Using PET-OMat-S in UPET 0.3.1, the shear modulus was calculated for one candidate at a time, to find which of 10 crystals of space group Cmc2_1 that contain silicon reaches 58 GPa, within 2 GPa. Below, each candidate is listed with its formation energy as found in earlier calculations.

```
candidate    formation energy (eV/atom)
Li2La2GaSi2                      −0.578
Ag2SiTe3                         −0.084
Li2La2Si2Sn                      −0.588
Si2Ge3Sn                          0.044
Pd4Si3Ge                         −0.504
ZrTi3Si4                         −0.787
Li2La2Si2Pb                      −0.504
Zr2TaCo2Si3                      −0.795
Pd3PtSi4                         −0.567
CoPt3Si4                         −0.639
```

Earlier results for crystals of space group Cmc2_1 that contain silicon show that those with a higher formation energy mostly have a lower shear modulus. This guides the choice of the next candidate. The first candidate is Zr2TaCo2Si3, whose shear modulus comes out at 101 GPa. The result lies above the target. We therefore moved to a higher formation energy and tried Pd4Si3Ge (−0.504 eV/atom), which gives 48 GPa. Drawing a straight line through the two most recent results gives a formation energy of roughly −0.559 eV/atom. Among those left, Pd3PtSi4 (−0.567 eV/atom) is nearest, and its result is 58 GPa. With 58 GPa, Pd3PtSi4 lies within tolerance, so the search ends after three runs.